# Setting the volume per atom of GeC (zinc blende) by adjusting the biaxial strain in the (001) plane

I want the biaxial strain in the (001) plane at which GeC (zinc blende) has a volume per atom of 12.04 Å³, to within 0.03 Å³. To find it, I run PBE calculations in Quantum ESPRESSO 7.5. For the calculations, I am limited to -2, -1, 0, +1 and +2 %.

I start at 0 %, which gives 12.21 Å³. −1 % is the next setting I try, because the value is too high and stretching a crystal usually gives it more volume. It yields 12.05 Å³. That is close enough to the target of 12.04 Å³, and I stop.